At which strain along [100] under uniaxial stress does the band gap of Si5Ge3 (Cm) reach 0.383 eV, within 0.010 eV? We answer this with calculations using PBEsol in GPAW. Runs are available at 0, +1, +2 and +3 % and at no other settings.

Starting at +3 %, the calculation returns 0.224 eV. The value from the first run, made at the end of the range, is too low. The remaining settings all lie on one side, so +1 % comes next. It yields 0.382 eV. This result is close enough to the target, so the search stops after two runs.